Target: a Young's modulus of 910 GPa for BN (zinc blende), within 5 GPa. Setting to vary: pressure. Each value is calculated with PBEsol in Quantum ESPRESSO. The setting is limited to a fixed set. It can take 0, 5, 10 and 20 GPa, and nothing in between.

We start at 0 GPa. The result is 872 GPa. As the first run was made at an end of the range and fell short, there is just one direction left to explore. Trying 5 GPa gives 897 GPa. Not far enough yet. The next run goes on to 10 GPa. It gives 921 GPa. The neighbours 5 GPa and 10 GPa enclose the target of 910 GPa. Still, neither result is within the tolerance. The best available setting is 10 GPa, with 921 GPa. A linear estimate places the target at roughly 7.7 GPa.